### Finding the biaxial strain in the (100) plane at which AuSi2N3 (Cmc2_1) has the minimum direct gap we want

Which biaxial strain in the (100) plane brings the minimum direct gap of AuSi2N3 (Cmc2_1) to 1.69 eV? We accept anything within 0.01 eV. To find out, we run PBEsol in GPAW 26.7.0. Nothing between the listed points is computed. The available settings are -1.2, 0, +1.2 and +2.4 %.

First try: +1.2 %. That gives 1.77 eV. We are above the target. To learn which way to move, we run at 0 %. The result is 1.74 eV.

A linear estimate from the last two points puts the target near −2.0 %. We run at −1.2 %, the closest available setting. That gives 1.69 eV. This is close enough to 1.69 eV. We are done, after three runs.